**Finding the biaxial strain in the (001) plane that gives InSn5 (F222) a chosen strain normal to the plane**

Using PET-OMat-S in UPET 0.3.1, we look for the biaxial strain in the (001) plane that brings the strain normal to the plane of InSn5 (F222) to 0.927 %, within 0.200 %. Calculations are available at -2, -1, +1 and +2 % and at no other settings.

We start at +1 %. This gives -0.907 %. To correct a value that is too low, we use the fact that a crystal that is stretched in a plane usually gets thinner across it. This leads to -1 %, and the run gives 0.909 %. This is within the tolerance, so the search ends after two runs.